The question is simple to state: what share of Se replaced by Te gives GeSnSe2S2 (single layer) a film height of 3.207 Å, to within 0.070 Å? Calculations with PET-OMat-S in UPET provide the answer. The settings at which I am able to carry out runs are 0, 25, 50 and 75 %.

The first run, at 50 %, gives 3.454 Å. Since the result lies above the target and one run says nothing about the direction, I add a run at 75 %, which gives 3.509 Å. That moved the value away from the target, so I turn around and go to 25 %, which gives 3.360 Å. The direction was right and the step too small. At 0 %, further on, the value is 3.032 Å. The search ends without a match. 0 % and 25 % are neighbouring settings whose results bracket 3.207 Å, yet both miss the tolerance. I report 25 % as the closest, at 3.360 Å, and a linear interpolation puts the target near 13 %.